Matching a wanted ionisation energy within films that contain calcium

The task is to find, among 13 films that contain calcium, a crystal with an ionisation energy of 4.363 eV to within 0.080 eV. Each candidate is calculated in turn with PBE in VASP 6.6.1. The band gap of each candidate is known from earlier calculations and is listed in the following table.

| candidate | crystal structure | film | band gap (eV) |
|---|---|---|---|
| CaBe2CS(11-20) | P3m1 | 6.9 Å | 1.952 |
| CaGa2Sb2(11-20) | R-3m | 4.4 Å | 0.836 |
| CaMgC4(010) | Cm | 3.7 Å | 3.222 |
| CaCuP(11-20) | P6_3/mmc | 8.1 Å | 0.746 |
| CaMg2Sn2S5(100) | I4/mmm | 4.0 Å | 2.151 |
| SrCaH4(100) | Pmn2_1 | 9.3 Å | 3.189 |
| SrCaAl4Si4(11-20) | – | 8 Å, Sr at the surface | 0.330 |
| CaHfTeO2(100) | I4mm | 3.8 Å | 1.643 |
| Ca2PbO4(010) | Pbam | 9.9 Å | 1.604 |
| Ca3Se2S(11-20) | P-6m2 | 4.1 Å | 2.561 |
| CaSe(001) | rock salt | 8.8 Å | 2.281 |
| Ca3BN3(110) | P4/mmm | 10.1 Å | 0.786 |
| SrCaTeS(11-20) | R3m | 6.6 Å | 1.306 |

Since earlier results for films that contain calcium show a larger band gap mostly accompanying a higher ionisation energy, the search among them relied on this tendency.

The search starts with CaBe2CS(11-20), for which the ionisation energy is 3.490 eV. The value falls short of the target, so the next candidate has a larger band gap. This is SrCaH4(100), with 3.189 eV, and it gives 4.345 eV. This crystal therefore meets the target of 4.363 eV, which completes the search after two runs.